Using PBEsol in VASP 6.6.1, calculate the work function of 10 films that contain zinc one by one until one comes to 4.332 eV within 0.040 eV.

From previous calculations, the mean nearest-neighbour distance of each candidate is as follows.

| candidate | crystal structure | film | mean nearest-neighbour distance (Å) |
|---|---|---|---|
| Mg3Zn2Cd(001) | – | 14 Å, Cd at the surface | 2.7608 |
| ZnNi2Cu(110) | Heusler | 8.0 Å | 2.4167 |
| ZnPt3(111) | Cu3Au type | 4.5 Å | 2.6933 |
| Zn2AgAu(110) | Heusler | 6.6 Å | 2.6890 |
| ZnFeNi2(110) | Pmmm | 6.1 Å | 2.4244 |
| Zn2Al3(001) | Immm | 21.2 Å | 2.7647 |
| ZnIrRuSn(110) | P4mm | 6.6 Å | 2.6102 |
| ZnNiSn2(10-10) | P-3m1 | 3.6 Å | 2.5145 |
| Sc2ZnPt(110) | – | 9 Å, Sc at the surface | 2.7074 |
| ZnCu2(100) | I4/mmm | 5.3 Å | 2.4411 |

Earlier results for films that contain zinc show that those with a larger mean nearest-neighbour distance mostly have a smaller work function. Used this to choose the next candidate. For ZnNi2Cu(110), taken first, the calculated work function is 4.881 eV. Result above target. Next candidate ZnNiSn2(10-10), whose mean nearest-neighbour distance of 2.5145 Å is larger. It gives 4.315 eV. This crystal meets the target of 4.332 eV. Search ended after two runs.